## Which thickness of a hydrogen-capped film with (110) faces gives the wanted ionisation energy for Sn (diamond)

The task is to find the thickness of a hydrogen-capped film with (110) faces at which the ionisation energy of Sn (diamond) reaches 4.46 eV, within 0.02 eV. Calculations with PBEsol in VASP 6.6.1 answer it. The search is limited to 4.6, 6.9, 9.3 and 11.6 Å. Runs cannot be made at any other setting.

The opening run uses 6.9 Å. It yields 4.63 eV.
That is too high. The direction is not yet known. A second run goes at 4.6 Å. It gives 4.89 eV.
Wrong direction. The next run goes to the other side, at 11.6 Å. It gives 4.45 eV.
That is close enough to 4.46 eV. No further runs are needed.